### Identifying a crystal with a target bulk modulus among crystals of space group Imm2 that contain nitrogen

Which of 11 crystals of space group Imm2 that contain nitrogen has a bulk modulus of 170.68 GPa, within 5.00 GPa? We calculated the bulk modulus with PBEsol in the unnamed plane-wave code, one candidate at a time. As a starting point, the table below lists the formation energy of each candidate as obtained in earlier calculations.

| candidate | formation energy (eV/atom) |
|---|---|
| Ga2In3N5 | -0.191 |
| Ti2VMoN2 | -1.075 |
| TiMo3N2 | -0.730 |
| Sc3GaInN5 | -1.189 |
| TaNb3N4 | -1.305 |
| Ga2InN3 | -0.358 |
| ZrV2CN2 | -1.084 |
| ScGa2N3 | -0.898 |
| ZrTiNbN3 | -1.656 |
| ZrHfTiN3 | -1.876 |
| Ti2NbMoN2 | -1.056 |

Among crystals of space group Imm2 that contain nitrogen, a higher formation energy has mostly been found together with a lower bulk modulus in earlier results, and the selection of candidates was guided accordingly. The calculation for ZrV2CN2, taken first, gives 281.54 GPa. Since the result is too high, Ga2In3N5, whose formation energy is higher at -0.191 eV/atom, was calculated next, giving 153.25 GPa. Fitting a straight line to the last two points, the target corresponds to a formation energy near -0.312 eV/atom. Ga2InN3, at -0.358 eV/atom, is the nearest candidate left and yields 167.85 GPa. With the tolerance met, this crystal is identified as the one sought.